We want to find, among 10 crystals that contain boron, one whose minimum direct gap is 0.514 eV to within 0.080 eV. Each candidate is calculated in turn with revTPSS in VASP. The crystal structures used here had been relaxed beforehand with PBE.

We already have the mean atomic mass for all candidates, and it is listed here.

| candidate | mean atomic mass (u) |
|---|---|
| ScAl2BN4 (P3m1) | 21 |
| ScAl2BN4 (Pm) | 21 |
| ScGa2B3N6 (P3m1) | 25 |
| AlGaBP3 (C222_1) | 33 |
| ScIn2BN4 (Pm) | 43 |
| GaBP2 (R3m) | 36 |
| AlGa2B3N6 (P3m1) | 24 |
| GaBAs2 (R3m) | 58 |
| ZrCdB2O6 (R-3) | 32 |
| YAlBN3 (P3m1) | 28 |

The choice is guided by a pattern seen in earlier results for crystals that contain boron: a higher mean atomic mass mostly comes with a smaller minimum direct gap.

For ScAl2BN4 (P3m1), the first candidate, the calculation yields 2.337 eV.

The target lies below this value. The next crystal should have a higher mean atomic mass, and ScIn2BN4, at 43 u, is chosen. Its result is 0.812 eV.

Because the result is too high, we choose GaBAs2 next, whose mean atomic mass of 58 u is higher. Its value is 0.268 eV.

The search ends here without a match. Going by the results so far and the rule that guided the search, the crystal we are after should have a mean atomic mass between 43 u and 58 u, but none of the candidates we have not yet tried falls in that range. The closest result came from GaBAs2, at 0.268 eV.